At which biaxial strain in the (111) plane does the density of CdTe (zinc blende) reach 5.73 g/cm³, within 0.01 g/cm³? Calculations with Stillinger-Weber in LAMMPS answer this. No setting other than 0, +0.75, +1.5 and +2.25 % can be run.

Starting at +2.25 %, we obtain 5.62 g/cm³.

The value so far is too low. Since stretching a crystal usually lowers its density, the next setting is +0.75 %, which gives 5.73 g/cm³.

That is within tolerance, so no further run is needed. The search took two runs.